Search over 11 crystals of three elements for an effective electron mass of 0.35 mₑ within 0.02 mₑ. Method: LDA in GPAW, one candidate per run. The geometries come from an earlier relaxation with PBEsol. From earlier calculations, the candidates have the following minimum direct gaps.

| candidate | structure | minimum direct gap (eV) |
|---|---|---|
| Ga4InN5 | I-4 | 1.3 |
| Ga7As3P4 | R3 | 1.1 |
| Ga3AlN4 | Amm2 | 2.4 |
| HfGeO4 | Amm2 | 4.3 |
| Li3SbO4 | Pmn2_1 | 2.7 |
| Mg2GeO4 | I-42d | 3.3 |
| GeSn3O8 | P2/m | 0.8 |
| AlGa5N6 | Cm | 2.2 |
| GaAlN2 | Pmc2_1 | 3.1 |
| Zn3CdSe4 | P-43m | 0.8 |
| MgCdTe2 | P-4m2 | 1.3 |

The choice is guided by earlier results for crystals of three elements: a larger minimum direct gap mostly means a larger effective electron mass. The first run, for AlGa5N6, gives 0.20 mₑ. The result is too low. GaAlN2, with the larger minimum direct gap of 3.1 eV, follows and gives 0.26 mₑ. Below the target, so a larger minimum direct gap is needed: Mg2GeO4, at 3.3 eV, gives 0.35 mₑ. This matches 0.35 mₑ within the tolerance, so this crystal is the one looked for.